In this section I look for the strain along [0001] under uniaxial stress that brings the mean nearest-neighbour distance of Rh (hcp) to 2.715 Å, within 0.001 Å, with calculations done in tblite 0.8.0 at the GFN1-xTB level. Only the settings -1, -0.5, 0, +0.5 and +1 % were available for the runs.

A first run was made at +1 % and gave 2.699 Å. A value below the target was obtained in the first run, which used a setting at one end of the range. The search is therefore continued on the one remaining side, with 0 %. The result is 2.708 Å.

According to a straight line through the last two points, the target lies at about −0.78 %. The nearest setting that can be used is −1 %, which gives 2.719 Å. The last two runs give a straight line that meets the target at roughly −0.64 %, and the run at the closest available setting, −0.5 %, gives 2.713 Å. Neither −1 % nor −0.5 % meets the tolerance, although the target of 2.715 Å lies between their results and the two settings are neighbours. The closest result is 2.713 Å, from −0.5 %. Drawing a straight line between both results gives about −0.67 % for the target.